### Screening iodine vacancies for a chosen defect formation energy

The task is to find, among 9 iodine vacancies, a crystal with a defect formation energy of 3.76 eV, give or take 0.04 eV. We compute the candidates one by one with PBEsol in GPAW 26.7.0. The table lists the maximum shift of a host atom of each candidate from earlier calculations.

| candidate | crystal structure | defect | max. shift of a host atom (Å) |
|---|---|---|---|
| KICl2 | P2_1/c | I vacancy (2-fold site), cell of 31 atoms | 0.80 |
| CsTlICl | P4mm | I vacancy, cell of 31 atoms | 0.14 |
| BaIF | P4/nmm | I vacancy, cell of 23 atoms | 0.08 |
| MgScSe2I | I-4m2 | I vacancy, cell of 24 atoms | 0.22 |
| YCI | – | I vacancy, sheet, cell of 23 atoms | 0.13 |
| Cs3I2Br | Cmmm | I vacancy, cell of 23 atoms | 0.03 |
| BaIBr | – | I vacancy, sheet, cell of 35 atoms | 0.35 |
| SrLi4Se2I2 | P4/mmm | I vacancy (8-fold site), cell of 35 atoms | 0.06 |
| Ca2IN | R-3m | I vacancy, cell of 27 atoms | 0.06 |

In iodine vacancies, a lower defect formation energy mostly goes with a larger maximum shift of a host atom, according to earlier results. This guides the search.

For the I vacancy in Ca2IN, the first candidate, the defect formation energy is 3.21 eV. The value is below the target. We move to a smaller maximum shift of a host atom and try the I vacancy in Cs3I2Br (0.03 Å), which gives 3.78 eV. That matches 3.76 eV. The search ends after two runs.